The question addressed here is which pressure gives YB2 (P6/mmm) a mean nearest-neighbour distance of 2.16 Å, to within 0.01 Å. Runs are carried out with BLYP in VASP 6.6.1. Only the settings 0, 3, 6 and 12 GPa are available for these runs.

At 0 GPa, the starting point, the result is 2.19 Å. It is known that pressure usually brings the atoms closer together. With the present value too high, the search therefore moves to 3 GPa, which returns 2.18 Å. The change was in the right direction but too small. A run further along, at 6 GPa, gives 2.16 Å. This falls within tolerance, so the search is complete after three runs.